This search looks through 11 crystals that contain magnesium for a formation energy of -3.0951 eV/atom, within 0.1000 eV/atom. I ran PBEsol calculations in the unnamed code for one candidate after another. The volume per atom of each candidate is known from earlier calculations and is listed below.

| candidate | structure | volume per atom (Å³) |
|---|---|---|
| Mg4ZrGeO8 | I-4 | 12.97 |
| Y3Mg3AgAu2 | Amm2 | 21.96 |
| MgSiO3 | R-3 | 8.84 |
| Mg4TeSe2S | P3m1 | 26.82 |
| Mg2GaAgS4 | I-42m | 21.74 |
| Mg2ZrTiO6 | I4mm | 13.30 |
| Mg2ZnSn2 | P2/c | 23.34 |
| Mg3ZnSiSnO8 | R3m | 10.48 |
| SrMgMoPbO6 | I-4 | 12.31 |
| MgTiO3 | R-3 | 10.20 |
| MgPd | CsCl type | 15.55 |

For crystals that contain magnesium, earlier results show that a larger volume per atom mostly goes with a higher formation energy, and I choose the next candidate on that basis. I started with SrMgMoPbO6 and obtained -2.3004 eV/atom. To bring the value down, I picked MgTiO3, with a smaller volume per atom (10.20 Å³), and got -3.0388 eV/atom. This crystal is the one I was looking for.